The task is to find the strain along [0001] under uniaxial stress at which SrBi2O6 (P-31m) has a band gap of 1.14 eV, to within 0.01 eV. Calculations with PBEsol, run in VASP, are used for this. Calculations are available only at the following settings: -3, -1.5, 0, +1.5 and +3 %.

At 0 %, the starting point, the result is 1.26 eV. The result exceeds the target, but from one run alone the direction of change is unknown. A second run at -1.5 % gives 1.20 eV. A straight line through the last two runs reaches the target at about -3.0 %. The nearest available setting is -3 %, which gives 1.14 eV. The target is reached within the tolerance after three runs, and the search ends here.

The following table gives the runs in the sequence in which they were carried out.

```
strain (%),band gap (eV)
0,1.26
-1.5,1.20
-3,1.14
```